Among 15 crystals that contain hafnium, I looked for one with a density of states near the Fermi level of 0.542 states/eV per atom within 0.020 states/eV per atom, calculating the density of states near the Fermi level with PBEsol in SIESTA for one candidate at a time. The mean nearest-neighbour distance of every candidate is known from earlier calculations and is given in the following table.

\begin{tabular}{lrr}
\hline
candidate & structure & mean nearest-neighbour distance (Å) \\
\hline
Hf2CoPt2Si4 & Imm2 & 2.429 \\
YHfN2 & P4/mmm & 2.329 \\
HfNi2 & cubic Laves & 2.546 \\
HfTa & P4/mmm & 2.911 \\
HfNb3N4 & Pm-3m & 2.212 \\
HfNb2WN4 & P-6m2 & 2.178 \\
HfTi3Si4 & Pmm2 & 2.626 \\
HfTiN2 & R-3m & 2.174 \\
Hf4C3N & Pm-3m & 2.295 \\
HfTiW2Si4 & Pmm2 & 2.585 \\
Ca3Hf3Ge2C2 & P-4m2 & 2.441 \\
HfTaC2 & P-3m1 & 2.287 \\
ZrHfNi4Si4 & Cmmm & 2.375 \\
HfTa4C5 & C2/m & 2.221 \\
HfMoS4 & Cmmm & 2.402 \\
\hline
\end{tabular}

Within crystals that contain hafnium, earlier calculations show that the density of states near the Fermi level mostly rises together with the mean nearest-neighbour distance, such that a larger mean nearest-neighbour distance means a higher density of states near the Fermi level. The search followed this trend.

I started the search with Ca3Hf3Ge2C2, whose density of states near the Fermi level came out as 0.469 states/eV per atom.

That is too low. Moving to a larger mean nearest-neighbour distance, I calculated HfTiW2Si4, whose mean nearest-neighbour distance is 2.585 Å, and found 0.403 states/eV per atom.

The result for HfTiW2Si4 moved away from the target, contrary to the rule of thumb, so the mean nearest-neighbour distance is evidently not all that matters. I continued the search nonetheless. With the result too low, I selected HfTi3Si4, which has a larger mean nearest-neighbour distance of 2.626 Å. It yielded 0.536 states/eV per atom.

With this result inside the tolerance, I identified this crystal as the one sought.